The density of HgPSe2 (R-3m) is to be brought to 7.313 g/cm³, within 0.009 g/cm³, by adjusting the pressure. Each setting is calculated with PBE using GPAW 26.7.0. Calculations are available only at the following settings: 0, 0.5, 1 and 1.5 GPa.

Starting at 0 GPa, the result is 7.248 g/cm³. The next run uses 1 GPa and gives 7.370 g/cm³. This choice follows from the value so far being too low, since pressure raises the density. The last two runs, joined by a straight line, point to about 0.53 GPa. The nearest setting that can be used is 0.5 GPa, giving 7.310 g/cm³. This is within the tolerance, and the search ends after three runs.

All of the runs mentioned so far are collected below, in the sequence in which they were made.

\begin{tabular}{lr}
\hline
pressure (GPa) & density (g/cm³) \\
\hline
0 & 7.248 \\
1 & 7.370 \\
0.5 & 7.310 \\
\hline
\end{tabular}